To find which of 15 crystals that contain nickel reached a Grüneisen parameter of 2.05, within 0.02, candidates were calculated singly with PBEsol in VASP 6.6.1.

The formation energy of the candidates had been calculated before, and the values appear in the table below.

| candidate | formation energy (eV/atom) |
|---|---|
| HfNi2Sn (Heusler) | -0.553 |
| MgNiSb (half-Heusler) | -0.427 |
| ScHfNi4Si4 (Cmmm) | -0.847 |
| YSc3Ni4Bi4 (P-43m) | -0.690 |
| ZrNi2Si2 (I4/mmm) | -0.901 |
| Al2NiMo (Heusler) | -0.207 |
| Al2NiCu (R3m) | -0.107 |
| Al2NiCu (Heusler) | -0.459 |
| NiRu2Mo (P-6m2) | 0.128 |
| InNiSn (half-Heusler) | -0.230 |
| HfAlNi2 (Heusler) | -0.656 |
| ScAl2Ni3 (P-3m1) | -0.632 |
| BeAlNi2 (Heusler) | -0.529 |
| NiTe (NiAs type) | -0.237 |
| TaNi3 (I4/mmm) | -0.382 |

Earlier results for crystals that contain nickel showed that those with a higher formation energy mostly had a larger Grüneisen parameter, and this guided the choice. The first candidate was YSc3Ni4Bi4, with a Grüneisen parameter of 1.67. The value was too low, pointing to a higher formation energy. The next candidate, Al2NiMo with -0.207 eV/atom, gave 1.94. Fitting a straight line to the two latest results gave a formation energy of about -0.010 eV/atom. The nearest remaining candidate, Al2NiCu (R3m) with -0.107 eV/atom, yielded 2.06. The match was close enough to 2.05, and the search among the crystals ended with this one.